# Biaxial strain in the (111) plane required for a given mean nearest-neighbour distance in CeN (rock salt)

The biaxial strain in the (111) plane at which CeN (rock salt) attains a mean nearest-neighbour distance of 2.528 Å, within 0.001 Å, is sought through calculations with MACE-MPA-0 in MACE. The computed data cover only the settings -1, -0.5, 0, +0.5 and +1 %.

The first run, at -1 %, gives 2.512 Å.

The result is too low, and because stretching a crystal usually moves its atoms apart, the correction points toward -0.5 %. The run there gives 2.518 Å.

By a straight line through the two latest runs, the target lies at about +0.33 %, so +0.5 % is next, giving 2.528 Å.

As this lies within the tolerance, no further runs are needed. The search took three runs.